The question here is which of the 14 films that contain tungsten comes to a surface energy of 2.6 J/m², to within 0.1 J/m². Calculations are done one candidate at a time, with r2SCAN in VASP. The candidates and their mean nearest-neighbour distances, as obtained in earlier calculations, are as follows:

```
candidate       crystal structure    film  mean nearest-neighbour distance (Å)
TaW6(10-10)                   R-3  10.3 Å                                 2.67
TiW3(100)                    C2/m  13.4 Å                                 2.69
CaWO4(101)                 I4_1/a   9.5 Å                                 1.89
NiW(110)                   P4/mmm   9.3 Å                                 2.55
WAs(110)                   I4_1md   5.9 Å                                 2.52
Cs2WCl6(110)                Fm-3m  10.7 Å                                 2.64
ZnWO4(010)                   P2/c  11.4 Å                                 1.87
WSi2(110)                  I4/mmm   4.5 Å                                 2.53
Ti2TaW3(11-20)               P3m1   6.7 Å                                 2.68
NbAl6W(010)                  C2/m   3.9 Å                                 2.60
Ta2WMoSi8(010)               Cmm2  12.0 Å                                 2.54
RhW(100)                     Pmma   8.8 Å                                 2.61
WMo2Si6(001)                 C222   6.6 Å                                 2.52
TiW(100)                     Cmmm  11.0 Å                                 2.67
```

Among films that contain tungsten, a larger mean nearest-neighbour distance has mostly gone with a higher surface energy in earlier results. The search used this as a guide. The first candidate is TiW(100), with a surface energy of 2.8 J/m². Too high. Moving to a smaller mean nearest-neighbour distance, the search takes RhW(100), at 2.61 Å, which returns 2.6 J/m². This crystal is therefore the one sought, and the search ends here.